How I found the strain along [010] under uniaxial stress for a chosen minimum direct gap in Al2Ga4As3P3 (Cm)

Here the goal is a minimum direct gap of 0.924 eV for Al2Ga4As3P3 (Cm), to within 0.010 eV, by adjusting the strain along [010] under uniaxial stress. I did the calculations with PBE in ABINIT 10.8.3. The only settings I can do runs at are 0, +1, +2 and +3 %.

First I tried +3 %. That gives 0.764 eV. A run at one limit of the range gave a value that is too low. The search can only move inward from there. Next comes +2 %, with a result of 0.843 eV. From a linear estimate on the last two runs, the target should be at about +1.0 %. I went with +1 %, the nearest option, and it gives 0.923 eV. This is close enough to 0.924 eV, so no further runs were needed.